## On the formation energy of crystals that contain gold and the search for a target value

The aim is to find, among 17 crystals that contain gold, a crystal whose formation energy equals −0.7732 eV/atom to within 0.0300 eV/atom. Candidates are evaluated successively by PBEsol calculations with VASP 6.6.1.

For every candidate, the mean atomic mass is available beforehand and is summarized in the table.

| candidate | structure | mean atomic mass (u) |
|---|---|---|
| Au4Pd | C2/m | 178.9 |
| LiAuCl2 | Amm2 | 68.7 |
| CuAu2Sn3 | C2/m | 135.6 |
| CoNi2AuSi4 | Pm | 60.7 |
| CdAu10Sn | C2 | 183.4 |
| Ta6AuPd | Pm-3 | 173.6 |
| Cu5AuSn6 | C2/m | 102.2 |
| ScAuSn2O6 | Pmm2 | 57.5 |
| K4AgAuSb2 | C2/m | 88.1 |
| NaLiAu2Ge2 | Imm2 | 94.9 |
| InAu3BiSb | P2_1/m | 172.7 |
| Ag2Au2Pt | P2/c | 161.0 |
| Au2Se3 | Fdd2 | 126.2 |
| Au2SeO2 | I4/mmm | 101.0 |
| AlGaAu | half-Heusler | 97.9 |
| AlAuS2 | I-42d | 72.0 |
| InAuSn | Cm | 143.5 |

As earlier results for crystals that contain gold show, candidates whose mean atomic mass is higher usually have a formation energy that is higher as well. The search is steered by this trend.

We begin with K4AgAuSb2, for which the formation energy comes out as −0.4262 eV/atom. This result is too high, so a crystal with a lower mean atomic mass is chosen next: ScAuSn2O6, with a mean atomic mass of 57.5 u. It gives −1.5532 eV/atom. Drawing a straight line through the last two points, the target corresponds to a mean atomic mass near 78.7 u. Of those left, AlAuS2 is closest at 72.0 u, and its result is −0.6018 eV/atom. A linear estimate from the two most recent results suggests a mean atomic mass of approximately 69.4 u. The nearest remaining candidate is LiAuCl2, with 68.7 u, which yields −0.7772 eV/atom. Its result meets the target of −0.7732 eV/atom, so this is the crystal that was looked for.